The volume per atom at which Sr (fcc) reaches a given pressure

At what volume per atom does the pressure of Sr (fcc) come to 0.5 GPa, within 0.1 GPa? This is answered by calculations with BLYP, carried out in the unnamed code. Calculations exist at 49.561, 54.067, 56.319, 58.572, 60.825 and 63.078 Å³. Settings in between were not run.

The first setting tried is 58.572 Å³, and the result is -0.4 GPa. Because a smaller volume means a higher pressure, a value that is too low tells us which side to search next. The next setting is 56.319 Å³, with a result of 0.0 GPa.

Following a straight line through the two most recent runs, the target would be met at roughly 53.5 Å³. At 54.067 Å³, the nearest setting, the result is 0.5 GPa. The result is within the tolerance, so the search stops here.